Search among crystals of space group R-3m for a given minimum direct gap

The task is to find which of 10 crystals of space group R-3m has a minimum direct gap of 1.2 eV, within 0.1 eV. Single-candidate runs with rSCAN in VASP are used.

The following table gives the mean atomic mass, known beforehand, for every candidate.

| candidate | mean atomic mass (u) |
|---|---|
| ScAlN2 | 24.99 |
| Ba2NCl | 81.03 |
| RbBiS2 | 89.64 |
| CaSnS2 | 55.73 |
| K2MgC2O6 | 20.23 |
| CaPbS2 | 77.85 |
| LiAlO2 | 16.48 |
| CaGeS2 | 44.21 |
| HgPbS2 | 117.98 |
| Ba2AsCl | 96.26 |

The selection uses a trend seen in earlier results for crystals of space group R-3m: a higher mean atomic mass mostly comes with a smaller minimum direct gap.

The search begins with K2MgC2O6, for which the calculated minimum direct gap is 4.8 eV.

Too high. Moving to a higher mean atomic mass, Ba2NCl (81.03 u) is calculated next and gives 1.2 eV.

This crystal satisfies the tolerance for the target value 1.2 eV, which ends the search after two runs.